Searching crystals that contain nitrogen for a chosen band gap

The search is for one of 10 crystals that contain nitrogen with a band gap of 3.48 eV, give or take 0.07 eV. Each candidate is calculated in turn with r2SCAN in VASP. The structures themselves were not relaxed in these calculations. That step had been done earlier with PBEsol. The table below gives the mean atomic mass, which is known for all candidates:

```json
[
  {"candidate": "ScAl3N4", "structure": "P3m1", "mean atomic mass (u)": 22.7},
  {"candidate": "HfTiNbN3", "structure": "Imm2", "mean atomic mass (u)": 60.2},
  {"candidate": "LuCuIN", "structure": "P3m1", "mean atomic mass (u)": 94.9},
  {"candidate": "Y2Sc3BN6", "structure": "P3m1", "mean atomic mass (u)": 34.0},
  {"candidate": "Au4BN2Cl", "structure": "P4/mmm", "mean atomic mass (u)": 107.8},
  {"candidate": "YGa2BN4", "structure": "Pm", "mean atomic mass (u)": 36.9},
  {"candidate": "Al3Ga2As4N", "structure": "I-4m2", "mean atomic mass (u)": 53.4},
  {"candidate": "Zr2TaNbC2N2", "structure": "Pm", "mean atomic mass (u)": 63.5},
  {"candidate": "Al4Ga3As2N5", "structure": "R3m", "mean atomic mass (u)": 38.4},
  {"candidate": "AlIn5N6", "structure": "P31m", "mean atomic mass (u)": 57.1}
]
```

Among crystals that contain nitrogen, a higher mean atomic mass has mostly gone together with a smaller band gap in earlier results. That helps decide which candidate to try.

1. AlIn5N6 goes first, and its band gap comes out at 0.64 eV.
2. The value lies below the target. A crystal with a lower mean atomic mass should help, so ScAl3N4 (22.7 u) is next, giving 3.46 eV.

This is the crystal we were looking for.